Matching a wanted minimum direct gap among crystals of space group I-4

Which of 10 crystals of space group I-4 has a minimum direct gap of 1.867 eV, to within 0.100 eV? We calculate the minimum direct gap with r2SCAN in VASP, one candidate at a time.

We start from values of volume per atom that were already calculated for every candidate:

```
candidate   volume per atom (Å³)
SrCaTaGaO6                 11.97
Al2CdTe4                   33.04
HfSi5N8                    10.43
Ga2CdSe4                   26.10
In2CdTe4                   36.39
GaIn4P5                    24.51
Al4SeC2S                   15.79
Ga2CdTe4                   32.81
KLaZrTiO6                  12.88
HfCuAgHgS4                 22.73
```

A useful guide comes from earlier results for crystals of space group I-4. Those with a larger volume per atom mostly have a smaller minimum direct gap, so we pick candidates with this in mind. Our first candidate, Ga2CdTe4, has a minimum direct gap of 1.575 eV. Too low, then, and so the next candidate should have a smaller volume per atom. We take Ga2CdSe4 (26.10 Å³) and find 1.934 eV. This is the crystal we were looking for, and the search ends here after two runs.